The task is to pick from 11 crystals that contain gallium the one whose band gap is 1.125 eV, to within 0.050 eV. Each candidate in turn is calculated with LDA, using GPAW. All crystal structures had been relaxed with HSE06 before these calculations.

The candidates and their known mean atomic mass are as follows.

```
candidate,mean atomic mass (u)
AlGa3In6P10 (C2),62
Al5Ga3As4P4 (Cm),48
AlGaAg2O4 (P-6m2),47
GaAlAs2 (P3m1),62
GaBN2 (P-4m2),27
GaCd2AuS4 (I-42m),77
GaAlSb2 (P3m1),85
Ga2AsP (P2_1/m),61
AlGa2As2P (Imm2),58
Sc2AlGa4InAs8 (Pm),69
Ga3AsN2 (Cmc2_1),52
```

Earlier results on crystals that contain gallium show mean atomic mass and band gap moving in opposite directions in most cases. So a higher mean atomic mass points to a smaller band gap.

Starting with Sc2AlGa4InAs8, we obtain 0.351 eV. This lies below the target. We move to a lower mean atomic mass and pick Ga3AsN2 (52 u). It gives 1.319 eV. With a straight line through the last two results, we expect the target near a mean atomic mass of 55 u. We take AlGa2As2P (58 u) and get 1.150 eV. So this crystal is the one. The search took three runs.